Among 9 crystals of space group Fmm2, a crystal with a density of states near the Fermi level within 0.010 states/eV per atom of 0.540 states/eV per atom is sought. Each candidate is calculated in turn with PBE, using VASP. For each candidate, the volume per atom from earlier calculations is given in the table.

```
candidate       volume per atom (Å³)
Cu2PbP2Cl2                     23.45
FeNi3B2                         8.86
Ta2W2C3N                       10.93
FePd3B2                        11.40
W3GePb5                        22.05
Li2In2Sn2Sb3As                 29.87
CdRh2Pb3                       22.07
Cu2GeP2Cl2                     21.14
Cu2SnP2Cl2                     22.74
```

Since earlier results for crystals of space group Fmm2 mostly pair a larger volume per atom with a lower density of states near the Fermi level, the candidates are chosen accordingly. The search begins with W3GePb5. Its density of states near the Fermi level is 0.682 states/eV per atom. The result exceeds the target. The next candidate therefore has a larger volume per atom: Li2In2Sn2Sb3As (29.87 Å³), which gives 0.358 states/eV per atom. From a straight line through the two latest results, the target corresponds to a volume per atom of roughly 25.48 Å³. Among the remaining crystals, Cu2PbP2Cl2 (23.45 Å³) is closest. Its result is 0.335 states/eV per atom. Contrary to the rule of thumb, Cu2PbP2Cl2 lies further from the target. The volume per atom alone does not decide the result, and the search goes on. Being below the target, this calls for a smaller volume per atom. CdRh2Pb3, at 22.07 Å³, gives 0.538 states/eV per atom. This crystal satisfies the tolerance and is the one looked for, and the search concludes after four runs.